Calculations with PBE, performed in SIESTA, are used to locate the pressure at which VMoN2 (P4/mmm) has a density of 7.66 g/cm³, within 0.01 g/cm³. Calculations are available only at the following settings: 0, 3, 6 and 9 GPa.

The search begins at 0 GPa, where the result is 7.51 g/cm³. It is well established that pressure raises the density. As the current result was too low, the setting 3 GPa was the sensible next choice, and it returned 7.58 g/cm³. A linear estimate from the two most recent results points to roughly 6.4 GPa. The closest setting that can be used is 6 GPa, and it yields 7.66 g/cm³. The value is acceptably close to 7.66 g/cm³, and no further runs are required.